# Searching crystals of three elements for a desired formation energy

We searched 12 crystals of three elements for a formation energy of -0.61 eV/atom (within 0.10 eV/atom). The formation energy of each candidate was computed in turn with PBE+U in VASP.

The volume per atom of each candidate is known from earlier calculations and is listed below.

\begin{tabular}{lrr}
\hline
candidate & structure & volume per atom (Å³) \\
\hline
Rb2Mn8O17 & C2/m & 13.24 \\
V2HgO4 & I4\_1/a & 12.75 \\
Li3VF6 & P2\_1/c & 10.56 \\
Cr2Ag5O6 & P-31m & 12.97 \\
Na3VF7 & P4/mbm & 14.02 \\
SrNi4O7 & C2/c & 14.29 \\
KFe4F13 & I-4 & 12.04 \\
EuNi9Ge4 & I4/mcm & 13.40 \\
Eu7Tl3C2 & Cmmm & 30.28 \\
SmNiO3 & Pnma & 11.36 \\
Gd2Mo3Si4 & P2\_1/c & 17.16 \\
Gd3AlO6 & Cmc2\_1 & 14.00 \\
\hline
\end{tabular}

For crystals of three elements, earlier results indicate that the formation energy is mostly higher where the volume per atom is larger. We rely on this when choosing candidates. For Gd3AlO6, the first candidate, we obtain -3.77 eV/atom. This is too low, so we turn to a crystal with a larger volume per atom: Eu7Tl3C2, whose volume per atom is 30.28 Å³. It gives 0.01 eV/atom. The result exceeds the target, which points to a smaller volume per atom. We therefore take Gd2Mo3Si4 (17.16 Å³) and obtain -0.61 eV/atom. This is close enough to -0.61 eV/atom to satisfy the tolerance, and we take this crystal as the result.